## Finding a crystal of a chosen density among crystals of the CdI2 type

Which of 14 crystals of the CdI2 type has a density of 7.13 g/cm³, within 0.50 g/cm³? Candidates are calculated one after another with PBE, run in VASP 6.6.1.

Each candidate's mean atomic mass is known from the start. The values are as follows.

```
candidate	mean atomic mass (u)
CaSi2	32.08
Cd2Te	117.47
PbF2	81.73
SiGe2	57.78
Si2B	22.33
CdI2	122.07
TaHg2	194.04
In2C	80.55
WMo2	125.25
Sn2Te	121.67
CdW2	160.03
Si2C	22.73
IrRu2	131.45
Fe2Pt	102.26
```

The choice was guided by earlier results for crystals of the CdI2 type: where the mean atomic mass is higher, the density is mostly higher as well.

Si2C is calculated first. Its density comes out as 3.50 g/cm³. The result is too low, so a crystal with a higher mean atomic mass is taken next: SiGe2, with 57.78 u. It gives 5.04 g/cm³. From a straight line through the two latest results, a mean atomic mass of about 105.35 u is expected to meet the target. Fe2Pt, with 102.26 u, is nearest among the remaining ones. Result: 12.48 g/cm³. A straight line through the last two points meets the target at a mean atomic mass of about 70.28 u. In2C is taken as nearest, at 80.55 u, and gives 7.28 g/cm³. This crystal is the one sought, and the search ends.